# Finding the biaxial strain in the (001) plane that gives BiCl3 (ReO3 type) the wanted mean nearest-neighbour distance

We want to find the biaxial strain in the (001) plane that brings the mean nearest-neighbour distance of BiCl3 (ReO3 type) to 2.7111 Å, within 0.0030 Å. The mean nearest-neighbour distance is calculated with PBEsol, using Quantum ESPRESSO. Runs are possible at -2, -1, 0, +1 and +2 % and at no other setting.

We start at 0 %, which gives 2.6855 Å.

With the result too low, the choice of the next setting follows from the fact that stretching a crystal usually moves its atoms apart. Running +2 % gives 2.7092 Å.

That result is close enough to 2.7111 Å, and the search stops.